## Matching a wanted volume per atom in LaLuO3 (P-3m1) by changing the pressure

You want to know what pressure brings the volume per atom of LaLuO3 (P-3m1) to 13.59 Å³, give or take 0.03 Å³. I find out with MACE-MPA-0+D3(BJ) in MACE 0.3.16. The available runs cover 0, 1.5, 3 and 6 GPa, with nothing in between.

Starting at 0 GPa, I get a value of 14.21 Å³. The value so far is too high. Since pressure lowers the volume per atom, I move to 1.5 GPa, which gives 14.05 Å³. From the last two runs, a linear estimate gives about 5.8 GPa. The nearest available setting is 6 GPa, and there I get 13.59 Å³. This meets the target 13.59 Å³ within the tolerance, so no further runs are needed.